At which pressure does the band gap of LuNbO4 (P-4m2) reach 2.948 eV, within 0.008 eV? Calculations with HSE06 in the unnamed plane-wave code answer this. We take the structures as relaxed with PBEsol and do not relax them again. Each candidate setting must come from this list: 0, 5, 10 and 20 GPa.

The search opens at 0 GPa with a result of 2.975 eV.

The search starts at an extreme setting, and the value there is too high. That leaves only one direction to go. Setting 10 GPa comes next and yields 2.924 eV.

A linear estimate places the target around 5.3 GPa. We take the nearest setting, 5 GPa, and obtain 2.950 eV.

This result lies close enough to the target of 2.948 eV, and the search ends after three runs.

The table that follows brings the runs together in the order in which we performed them.

\begin{tabular}{lr}
\hline
pressure (GPa) & band gap (eV) \\
\hline
0 & 2.975 \\
10 & 2.924 \\
5 & 2.950 \\
\hline
\end{tabular}